Calculations with PBEsol, performed in VASP, were used to establish at which share of Bi replaced by P the lattice parameter a of Ca4BiSbO (I4mm) came to 4.5346 Å within a tolerance of 0.0070 Å. Only the settings 0, 33.3, 66.7 and 100 % were accessible to the calculations.

Starting at 66.7 %, the calculation gave a value of 4.5793 Å. Being too high, the result called for a second run, since one run alone did not indicate the direction. At 33.3 %, the value was 4.6259 Å. A linear estimate from the last two runs placed the target near 99 %. The run was made at the closest available setting, 100 %, and gave 4.5325 Å. As this was within the tolerance, the search stopped at that point.